This page records a search among 14 crystals that contain tungsten for a basal-plane Drude plasma energy of 1.8 eV (tolerance 0.2 eV). Calculations were done one by one with r2SCAN in the unnamed code.

For each candidate, the Fermi velocity from earlier calculations is as follows.

| candidate | mean Fermi velocity (×10⁵ m/s) |
|---|---|
| VWN2 (P-6m2) | 4.38 |
| TiAgRuW (P4mm) | 3.65 |
| AgIr2W (P4/mmm) | 5.53 |
| WMoSiGe (P3m1) | 4.32 |
| WMoN (R3m) | 4.00 |
| WMoC (R3m) | 6.09 |
| AlWMoC (P3m1) | 3.53 |
| WP (NiAs type) | 7.23 |
| WGe2 (I4/mmm) | 4.72 |
| TiWN2 (P-6m2) | 2.60 |
| TiIr2W (P4/mmm) | 4.42 |
| VWCS (R3m) | 3.64 |
| TaWC (P3m1) | 6.96 |
| W2Mo (P-3m1) | 8.36 |

For crystals that contain tungsten, earlier results point to a pattern: a higher Fermi velocity usually comes with a higher basal-plane Drude plasma energy. That is what I went by here.

First candidate: WMoC, with 6.7 eV.

Above the target, so I went to a lower Fermi velocity. TiWN2 (2.60 ×10⁵ m/s) gives 1.8 eV.

That matches the target of 1.8 eV within the tolerance, so this crystal is the one, found after two runs.